**Selection of a crystal by formation energy among crystals that contain tantalum**

This section searches 11 crystals that contain tantalum for a formation energy of -0.6344 eV/atom, within 0.0300 eV/atom. Calculations are done individually with UPET, using PET-OMat-S.

Values of mean nearest-neighbour distance for each candidate, from earlier calculations, are listed below.

\begin{tabular}{lrr}
\hline
candidate & structure & mean nearest-neighbour distance (Å) \\
\hline
TaNbSe5 & I4mm & 2.458 \\
Ta2Au2P3Cl3 & Amm2 & 2.480 \\
HfTa2SiC2 & P3m1 & 2.298 \\
TaCu & P4/nmm & 2.660 \\
TaNb2 & cubic Laves & 2.873 \\
Ta3Nb3Sb2 & R-3 & 2.735 \\
TaNbW2 & C2/m & 2.780 \\
Ta2VSi6 & C222 & 2.536 \\
ZrTaNb2N4 & P4mm & 2.227 \\
HfTi2TaSi4 & Pmmm & 2.622 \\
TaV4WC6 & P-6 & 2.136 \\
\hline
\end{tabular}

The selection uses a trend from earlier results for crystals that contain tantalum: where the mean nearest-neighbour distance is larger, the formation energy is mostly higher.

1. HfTi2TaSi4 is calculated first and gives -0.4248 eV/atom.
2. Too high. Moving to a smaller mean nearest-neighbour distance, the next run is Ta2Au2P3Cl3 (mean nearest-neighbour distance 2.480 Å), with a result of -0.4563 eV/atom.
3. The result exceeds the target. The next candidate has a smaller mean nearest-neighbour distance: HfTa2SiC2 (2.298 Å), which gives -0.6145 eV/atom.

With this result the target of -0.6344 eV/atom is met. This is the crystal sought.